We determine at what biaxial strain in the (10-10) plane the mean nearest-neighbour distance of SiC (P3m1) comes to 1.8866 Å within a tolerance of 0.0009 Å. The calculations are carried out with PBE in GPAW. Runs are available at -1, 0, +1 and +2 % and at no other setting.

We begin at 0 %, where the calculation yields 1.8977 Å.
As the current result is too high and stretching a crystal usually moves its atoms apart, the search continues on the side this indicates, with -1 %. That run gives 1.8860 Å.
This lies within the tolerance around the target of 1.8866 Å, so the search ends here after two runs.
From interpolation between the runs, a value of exactly 1.8866 Å corresponds to a setting of about -0.95 %.